**Target volume per atom for GaCuSeO (R3m): a search over pressure**

At which pressure does the volume per atom of GaCuSeO (R3m) come to 16.572 Å³, within 0.070 Å³? Calculations with MACE-MPA-0, run in MACE 0.3.16, are used to settle this. Runs are possible only at the following settings: 0, 1.5, 3 and 6 GPa.

The first run, at 6 GPa, gives 15.800 Å³. The value obtained so far is too low. Because pressure lowers the volume per atom, the search moves to 1.5 GPa, which gives 16.712 Å³. The results at 1.5 GPa and 6 GPa lie on opposite sides of the target. The run at 3 GPa, placed between them, returns 16.375 Å³. The search ends without a setting that satisfies the tolerance. Its best result comes from 1.5 GPa, at 16.712 Å³. Since the target of 16.572 Å³ falls between the values for the adjacent settings 1.5 GPa and 3 GPa, a linear estimate between them puts the matching setting near 2.1 GPa.